For MgSiGeSnN4 (Cm), the question is at which biaxial strain in the (001) plane the minimum direct gap reaches 2.37 eV, within 0.02 eV. Calculations with mBJ in VASP answer it one run at a time. The crystal structures used here had been relaxed beforehand with a different method, r2SCAN. The calculations can only be carried out at a fixed set of settings, namely -1, 0, +1 and +2 %.

The search opens at 0 %, with a result of 2.49 eV. Since the result lies above the target and one run says nothing about the trend, a second run follows at +1 %. The result is 2.70 eV. If the result changed in a straight line, the target would lie at about −0.6 %. The run at −1 %, the nearest available setting, gives 2.37 eV. This is close enough to the target of 2.37 eV, so the search stops after three runs.